Calculations with PBEsol, performed in VASP 6.6.1, are used to determine the biaxial strain in the (010) plane at which WMoN2 (Imm2) attains a volume per atom of 10.112 Å³, within 0.020 Å³. The admissible settings for a run are limited to -1.6, -0.8, 0, +0.8 and +1.6 %.

The search begins at 0 %, where the result is 9.884 Å³. At this stage the result was too low. It is known that stretching a crystal usually gives it more volume. Accordingly, the search moved to +0.8 %, where the calculated value was 9.997 Å³. The straight line through the two most recent points crosses the target at about +1.61 %. A run at +1.6 %, the nearest available setting, gives 10.107 Å³. This satisfies the tolerance. In total the search comprised three runs.